### Crystals that contain cadmium screened by minimum direct gap

The aim was to find which of 11 crystals that contain cadmium had a minimum direct gap of 3.5 eV, within 0.1 eV. The minimum direct gap was calculated for one candidate at a time with PBEsol+D3(BJ) in GPAW 26.7.0. Earlier calculations had already given the volume per atom for every candidate, as shown in the following table.

```
candidate	structure	volume per atom (Å³)
ZnCd3TeSe3	P3m1	27.08
AlCdAsSe	R3m	24.38
BeCd3TeSe3	P3m1	25.65
MgCdSe2	P3m1	26.22
Zn2CdSeS2	P3m1	21.36
ZnCd3Se4	P-43m	25.66
In2CdSe4	I-42m	26.51
Mg2Cd4Te5Se	Pmm2	31.46
NaCdF3	cubic perovskite	16.18
MgCdTe2	P-4m2	32.34
MgCdSeS	Pmm2	24.49
```

Earlier results for crystals that contain cadmium showed that those with a larger volume per atom mostly had a smaller minimum direct gap. This guided the choice of candidates.

The first calculation, for In2CdSe4, gave a minimum direct gap of 0.7 eV. Being too low, this pointed to a crystal with a smaller volume per atom. The choice was NaCdF3, with 16.18 Å³, and it gave 4.6 eV. A straight line through the last two results put the target at a volume per atom of about 19.09 Å³. Of the crystals left, Zn2CdSeS2 came nearest (21.36 Å³), and it gave 1.3 eV. The search closed without a result. From the values obtained and the rule that guided the choice of candidates, the volume per atom sought lay between 16.18 Å³ and 21.36 Å³. Of the candidates still untried, none fell between these limits. Among the crystals computed, NaCdF3 was closest, at 4.6 eV.